# Locating a wanted minimum direct gap among crystals of three elements

The task is to find which of 9 crystals of three elements has a minimum direct gap of 1.83 eV, to within 0.10 eV. Calculations with HSE06 in VASP 6.6.1 give the minimum direct gap of one candidate at a time. The crystal structures rest on a relaxation with PBEsol, carried out before the present calculations.

For every candidate, the mean atomic mass is available beforehand and appears in the table below.

| candidate | mean atomic mass (u) |
|---|---|
| TiZnO3 (R-3) | 32.25 |
| Zn5PbS6 (P3m1) | 60.54 |
| HgPbS2 (P-4m2) | 117.98 |
| ZrHfO4 (I-4m2) | 55.62 |
| SrMg2O3 (Immm) | 30.70 |
| Cd2PbTe3 (Imm2) | 135.80 |
| Sc2Ti2O7 (C2/m) | 27.06 |
| LiCuO (Cmme) | 28.83 |
| V2Pb3O8 (C2) | 65.50 |

The search draws on a trend among crystals of three elements: in earlier results, those with a higher mean atomic mass mostly show a smaller minimum direct gap. First in line is SrMg2O3, with a calculated minimum direct gap of 4.98 eV. To bring the result down, the next candidate is HgPbS2, whose mean atomic mass of 117.98 u is higher. It gives 1.67 eV. The result falls short of the target. We turn to a crystal with a lower mean atomic mass, Zn5PbS6 with 60.54 u, and obtain 1.81 eV. With this result, the search has found the crystal it looks for.